Our aim is to find the strain along [001] under uniaxial stress at which La2LuAlO6 (C2/m) has a mean nearest-neighbour distance of 2.009 Å, within 0.001 Å. To this end we carry out a series of LDA calculations in VASP. Here the choice is limited: a run can be performed at -1.6, -0.8, 0, +0.8 and +1.6 %, and at no other setting.

The first run, at 0 %, gives 2.018 Å. So far the result is too high. Physics tells us that stretching a crystal usually moves its atoms apart, and following that hint we move to -1.6 %, where the value comes out at 2.009 Å. That falls within the tolerance, so no further runs are needed, and the search is complete after two runs.